# Finding the share of Ga replaced by Al that gives GaN (zinc blende) the lattice parameter a we want

For GaN (zinc blende), we look for the share of Ga replaced by Al that brings the lattice parameter a to 4.4084 Å, within 0.0060 Å. Each run uses PBEsol in VASP. We can only run calculations at 0, 25, 50, 75 and 100 %, so those are the settings we have to work with.

We start at 100 % and get 4.3776 Å. Starting at an end of the range, we get a value that is too low. That leaves one direction to search in. 50 % comes next and gives 4.4364 Å. A straight line through our last two results says about 74 %. We pick 75 %, the setting nearest to it, and get 4.4067 Å. That is within the tolerance, so we stop here after three runs.